# Selection of crystals that contain titanium by density of states near the Fermi level

The aim is to identify, among 13 crystals that contain titanium, a crystal with a density of states near the Fermi level within 0.05 states/eV per atom of 1.04 states/eV per atom. The density of states near the Fermi level is obtained with PBEsol in Quantum ESPRESSO 7.5 for a single candidate at a time. The following table gives the mean atomic mass of every candidate, which is available beforehand:

\begin{tabular}{lr}
\hline
candidate & mean atomic mass (u) \\
\hline
Ti2Pt (antifluorite) & 96.9 \\
TiBO3 (R-3c) & 21.3 \\
Ca2TiMoO6 (P4/mmm) & 32.0 \\
TiMo6 (Fmmm) & 89.1 \\
ZrTiVN3 (P3m1) & 38.7 \\
TiV2W (Heusler) & 83.4 \\
Ti2AlSn (P6\_3/mmc) & 60.4 \\
TiMnN2 (P6\_3/mmc) & 32.7 \\
Ti2Nb2CN3 (Pmmm) & 41.9 \\
TiV (I4\_1/amd) & 49.4 \\
ZrTiN2 (C2/m) & 41.8 \\
TiGaSb (Fdd2) & 79.8 \\
TiP (P6\_3/mmc) & 39.4 \\
\hline
\end{tabular}

The selection is guided by a trend found earlier for crystals that contain titanium: those with a higher mean atomic mass tend to have a higher density of states near the Fermi level.

The first candidate is ZrTiN2, for which the density of states near the Fermi level comes out as 0.39 states/eV per atom.

Being too low, this result points to a crystal with a higher mean atomic mass. The choice falls on TiGaSb (79.8 u), which yields 0.39 states/eV per atom.

This is too low, so a crystal with a higher mean atomic mass is taken next: Ti2Pt, whose mean atomic mass is 96.9 u. It gives 1.02 states/eV per atom.

Since this result is within the tolerance, the crystal in question is the one looked for.